**Tuning the change in volume per atom of GaAlP2 (P3m1) by pressure**

This section asks which pressure gives GaAlP2 (P3m1) a change in volume per atom of -1.2 %, within 0.1 %, and answers it with PW91 calculations in GPAW 26.7.0. Calculations can be done at 0.5, 1, 1.5 and 2 GPa and at no other setting.

The first value, obtained at 0.5 GPa, is -0.6 %. A value that is too high at the outermost setting leaves a single direction open. The search therefore continues with 1.5 GPa and obtains -1.8 %. By a linear estimate from the last two runs, the target lies at about 1.00 GPa. The next run is at 1 GPa, the nearest available setting, and gives -1.2 %. This is within the tolerance, and the search ends.